My question here is simple: what strain along [0001] under uniaxial stress brings the Fermi velocity of CoPdSeO (R3m) to 1.860 ×10⁵ m/s, give or take 0.010 ×10⁵ m/s? To find out, I ran PBEsol calculations in GPAW. I could only run the calculations at -1.5, -0.75, 0, +0.75 and +1.5 %, so the answer has to come from those settings.

My first run, at 0 %, gives 1.979 ×10⁵ m/s. That is too high, and one run does not tell me which way to go, so I tried -0.75 % next. It gives 2.042 ×10⁵ m/s. Drawing a straight line through the last two results, I expect the target near +1.42 %. I ran the closest available setting, +1.5 %, and got 1.859 ×10⁵ m/s. That result lies within the tolerance, so three runs were all it took.